At which strain along [001] under uniaxial stress does ZnCu2GeTe4 (I-42m) reach a volume per atom of 28.18 Å³, within 0.02 Å³? We determine this by PET-OMat-S calculations with UPET 0.3.1. Keep in mind that calculations are possible at -1.5, 0, +1.5 and +3 % and at no other settings.

Run 1 is made at 0 %. Result: 28.01 Å³. Known from physics: stretching a crystal usually gives it more volume. With the current value too low, the search moves to +1.5 % and obtains 28.14 Å³. The last change helped but did not go far enough. Going on to +3 % gives 28.26 Å³. No available setting meets the tolerance. The target of 28.18 Å³ falls between the results for the neighbouring settings +1.5 % and +3 %, yet both miss it by too much. Closest is +1.5 %, which gave 28.14 Å³. Interpolating linearly between the two results, the target would be reached at about +2.0 %.